Using MACE with MACE-MPA-0, candidates from 12 crystals of space group Pmm2 are calculated one by one until one has a Debye temperature of 381.0 K within 10.0 K.

Each candidate's mean atomic mass is known in advance and listed below.

| candidate | mean atomic mass (u) |
|---|---|
| Hf3Si2Ge2SnO16 | 46 |
| In4SbAs2P | 95 |
| Ga4SbAs2P | 73 |
| La6LuSc | 132 |
| Al4SbAs2P | 51 |
| Be3CdTe3Se | 75 |
| InCuSO | 57 |
| Li2TaNbO6 | 38 |
| ZnHgSeS | 94 |
| ZrTaAl12WMo | 55 |
| Ti7CoCu8 | 56 |
| Co6NiPt | 76 |

Among crystals of space group Pmm2, earlier results show that a higher mean atomic mass mostly goes with a lower Debye temperature, and the choice follows this. First up: Hf3Si2Ge2SnO16, with a Debye temperature of 594.4 K. Too high. Turning to a higher mean atomic mass, the next candidate is ZnHgSeS (94 u), which gives 194.7 K. From the last two results, a straight line points to a mean atomic mass near 72 u. Running Ga4SbAs2P, at 73 u, gives 293.0 K. Drawing a straight line through the last two points suggests a mean atomic mass of roughly 54 u, so ZrTaAl12WMo (55 u) is next. It gives 521.7 K. With the value too high, InCuSO is tried next for its higher mean atomic mass of 57 u. Result: 239.5 K. That is too low, so a crystal with a lower mean atomic mass is next: Ti7CoCu8, whose mean atomic mass is 56 u. It gives 376.5 K. This is the crystal that was looked for. It meets 381.0 K, and the search needed six runs.